Goal: among 10 crystals that contain silicon, find one whose band gap is 7.825 eV within 0.300 eV. Method: HSE06 calculations in VASP 6.6.1, one candidate after another. Before these calculations, the structures had been relaxed with r2SCAN, which is a different method.

The mean atomic mass is known for all candidates and is given below.

```json
[
  {"candidate": "CaSiN2", "structure": "I-42d", "mean atomic mass (u)": 24},
  {"candidate": "Si7Sn", "structure": "Amm2", "mean atomic mass (u)": 39},
  {"candidate": "Cd2SiGeAs3P", "structure": "P1", "mean atomic mass (u)": 73},
  {"candidate": "Si5PbC6", "structure": "Cm", "mean atomic mass (u)": 35},
  {"candidate": "SiO2", "structure": "P3_221", "mean atomic mass (u)": 20},
  {"candidate": "HfSi2GeO8", "structure": "Pmmm", "mean atomic mass (u)": 36},
  {"candidate": "SiO2", "structure": "rutile", "mean atomic mass (u)": 20},
  {"candidate": "Hf3Si2", "structure": "P4/mbm", "mean atomic mass (u)": 118},
  {"candidate": "MnSiO3", "structure": "R-3", "mean atomic mass (u)": 26},
  {"candidate": "HfSi2SnO8", "structure": "Cm", "mean atomic mass (u)": 40}
]
```

To decide which candidate to try, we use what is known about crystals that contain silicon. Earlier results show that those with a higher mean atomic mass mostly have a smaller band gap.

Starting with HfSi2GeO8, we obtain 3.555 eV. The value is short of the target, so a crystal with a lower mean atomic mass comes next. For SiO2 (P3_221), with 20 u, the result is 7.810 eV. The result lies within the tolerance around the target, which makes this crystal the answer to the search.